At which strain along [0001] under uniaxial stress does the minimum direct gap of SnC (P6_3mc) reach 0.77 eV, within 0.01 eV? Calculations with PBEsol in GPAW are used to find out. The available settings are limited to -1.2, 0, +1.2 and +2.4 %.

At 0 %, the first result is 0.87 eV. That is above the target, and a single run does not show which way to move, so a second run is made at −1.2 %. It gives 0.92 eV. The last two runs, joined by a straight line, suggest about +2.4 %. At +2.4 %, the nearest setting on offer, the result is 0.66 eV. A linear estimate from the last two runs points to about +0.9 %. The closest setting we can use is +1.2 %, and it gives 0.77 eV. Close enough to 0.77 eV, so no further runs are needed.

The table that follows gathers the runs described above, listed in the order they were made.

<table>
<tr><th>strain (%)</th><th>minimum direct gap (eV)</th></tr>
<tr><td>0</td><td>0.87</td></tr>
<tr><td>−1.2</td><td>0.92</td></tr>
<tr><td>2.4</td><td>0.66</td></tr>
<tr><td>1.2</td><td>0.77</td></tr>
</table>